Calculations with MACE-MPA-0 in MACE 0.3.16 are used to track down the biaxial strain in the (001) plane at which the volume per atom of Mg2Zn3O5 (Cm) comes to 12.131 Å³, allowing a margin of 0.030 Å³. Runs are available at -2.4, -1.2, 0, +1.2 and +2.4 % and at no other settings.

The search begins at 0 %, where the result is 12.307 Å³. It is known that stretching a crystal usually gives it more volume. Since the value found so far is too high, the search shifts accordingly to -2.4 %, where the result is 12.061 Å³. On a linear estimate, the target lies at about -1.7 %. The nearest setting that can be used is -1.2 %, and it gives 12.187 Å³. In the end no setting hits the mark. The neighbouring settings -2.4 % and -1.2 % give results that bracket the target of 12.131 Å³, yet neither falls within the tolerance. The closer of the two is -1.2 %, at 12.187 Å³, and a straight line between the two results would reach the target at roughly -1.7 %.